Among 12 crystals of space group Pa-3, I looked for one with a density of 8.500 g/cm³ within 0.200 g/cm³, calculating the density with PBE in SIESTA for one candidate at a time.

For all candidates the mean atomic mass is available beforehand. I list it in the following table.

```
candidate  mean atomic mass (u)
AlHO2                        15
CoSe2                        72
PtP2                         86
MgH2                          9
CoS2                         41
ZnSe2                        74
PtBi2                       204
CdSe2                        90
RuTe2                       119
RuO2                         44
PdAs2                        85
HgSe2                       120
```

Earlier results for crystals of space group Pa-3 show that those with a higher mean atomic mass mostly have a higher density. I used this trend to guide the choice of candidates.

I began with CoS2 and found a density of 4.936 g/cm³. The result lies below the target, which calls for a higher mean atomic mass. I took RuTe2, at 119 u, and its calculation gave 8.509 g/cm³. With this result inside the tolerance, I identified this crystal as the one sought.